The question was which of 13 crystals of space group Immm would give a maximum atomic spin moment of 0.96 μB, with a tolerance of 0.09 μB. Candidates were calculated one after the other with r2SCAN in the unnamed code. The table below gives the mean nearest-neighbour distance for each candidate, taken from calculations made earlier.

```
candidate    mean nearest-neighbour distance (Å)
BaY2NiO5                                   2.209
NbVIr2O8                                   1.973
CsFeS2                                     2.550
In5Fe6Pb                                   2.683
Sr2MnO3                                    2.137
V3GeS8                                     2.327
BaSrCo6O8                                  1.983
Li2CuO2                                    1.937
AlIn2Fe3Co6                                2.473
HfV3O8                                     1.921
Th2MnN3                                    2.137
Sr2FeO3                                    2.163
Ti2CrN3                                    2.076
```

The choice of the next candidate followed earlier results for crystals of space group Immm, in which a larger mean nearest-neighbour distance was mostly accompanied by a larger maximum atomic spin moment. We started with BaY2NiO5, which gave 1.63 μB. The result was above the target, and we moved to a smaller mean nearest-neighbour distance with Ti2CrN3 (2.076 Å), which gave 2.24 μB. Ti2CrN3 did not follow the rule of thumb, and its result ended further from the target. The mean nearest-neighbour distance therefore did not fully decide the outcome, and we carried on. With the result too high, we chose HfV3O8, whose mean nearest-neighbour distance of 1.921 Å was smaller. Its calculation gave 0.95 μB. This was the crystal we had been looking for, and the search ended there.